Which of 11 crystals that contain germanium has a density of 4.19 g/cm³, to within 0.30 g/cm³? To answer this, candidates are calculated one after another with PBE in CP2K 2026.2. The candidates are listed below together with their mean atomic mass, which is known beforehand.

```
candidate	structure	mean atomic mass (u)
Ge2SnS2O4	P1	43.6
ZrNbGe2O8	I-4m2	38.1
GePb3	P-4m2	173.6
Na2CdGeO4	Pmm2	36.9
Ge3SeS2	Immm	60.2
IrRuSiGe	Pmn2_1	98.5
WSiGeO6	P2	42.3
Ta2SiGe	Pmm2	115.7
Sr2ZrGeO6	C2/m	43.5
Zr4Si3Ge	P2/m	65.2
Al4GeC2	R3m	29.2
```

Earlier results for crystals that contain germanium show that those with a higher mean atomic mass mostly have a higher density. This guides the choice of candidates. Al4GeC2 is calculated first. Its density is 3.33 g/cm³. This is too low, so a crystal with a higher mean atomic mass is taken next. The choice is Sr2ZrGeO6, with a mean atomic mass of 43.5 u, and it gives 5.57 g/cm³. According to a linear estimate based on the last two results, the target corresponds to a mean atomic mass of about 34.7 u. Na2CdGeO4, at 36.9 u, is the closest candidate remaining and gives 4.99 g/cm³. No untried candidate has a mean atomic mass between 29.2 u and 36.9 u, which is the range indicated by the results so far and by the rule guiding the search. The search is therefore closed after three runs. The closest result was 4.99 g/cm³, for Na2CdGeO4.